Among 10 crystals of space group Cm that contain sulfur, one was sought with a Debye temperature of 250.4 K, within 6.0 K. The PET-MAD-S 1.6 calculations, run in UPET 0.3.1, took one candidate at a time. Below are the candidates together with their volume per atom, as found in earlier calculations.

```
candidate     volume per atom (Å³)
GeSnTeS                       27.7
Mg2ZnSeS2                     22.7
InCd2SbS4Br2                  27.0
TaNbW2S5O3                    16.0
Mg2SeS                        24.5
ZrSnSe2S2                     25.5
Tl3AsSeS2                     28.6
Hf2Ti2SeS7                    21.7
K4Se5S                        30.8
Zn4HgSe2S3                    22.0
```

For crystals of space group Cm that contain sulfur, earlier results suggested that a larger volume per atom usually meant a lower Debye temperature, so the search followed that lead.

1. The calculation for Zn4HgSe2S3, the first candidate, gave 266.2 K.
2. Since the value was above the target, Mg2ZnSeS2 was tried next, with a larger volume per atom of 22.7 Å³. The result was 322.6 K.
3. The result for Mg2ZnSeS2 moved away from the target, against the rule of thumb, so the volume per atom was not all that counted. The search went on. With the result too high, the next pick was ZrSnSe2S2, whose volume per atom was larger at 25.5 Å³. It gave 249.7 K.

With that result, the search had found its crystal after three runs.